### Finding the biaxial strain in the (001) plane that gives Y4Sc2GaInN8 (Cm) a chosen effective hole mass

Using PBEsol in VASP 6.6.1, we look for the biaxial strain in the (001) plane at which Y4Sc2GaInN8 (Cm) has an effective hole mass of 0.654 mₑ, give or take 0.005 mₑ. Only the settings -3.6, -2.4, -1.2 and 0 % can be used for runs.

The search begins with a run at 0 %, which gives 0.559 mₑ. The first run used the setting at one end of the available range, and its result was too low. That leaves only the settings on one side, so the workflow moves on to -2.4 %, which gives 0.612 mₑ. Drawing a straight line through the last two results, we expect the target near -4.3 %. We run the closest available setting, -3.6 %, and get 0.651 mₑ. Since this is close enough to 0.654 mₑ, within the tolerance, no further runs are needed. The search took three runs in total.